For AlAgSe2 (I-42d), the pressure is sought at which the volume per atom comes to 24.91 Å³, with a tolerance of 0.10 Å³. Each run uses PBE as implemented in VASP 6.6.1. The available runs are restricted to the settings 0, 1.5, 3 and 6 GPa.

The initial run is made at 0 GPa and gives 25.27 Å³. The last value was too high. Because pressure lowers the volume per atom, the search continued at 3 GPa, where the value is 24.03 Å³. A linear estimate from the last two runs places the target near 0.9 GPa. The closest setting available, 1.5 GPa, yields 24.61 Å³. The results for 0 GPa and 1.5 GPa enclose the target of 24.91 Å³, but both miss it by more than the tolerance, and no other setting lies between them. The best available result is 24.61 Å³, for 1.5 GPa. A linear estimate puts the target at about 0.8 GPa.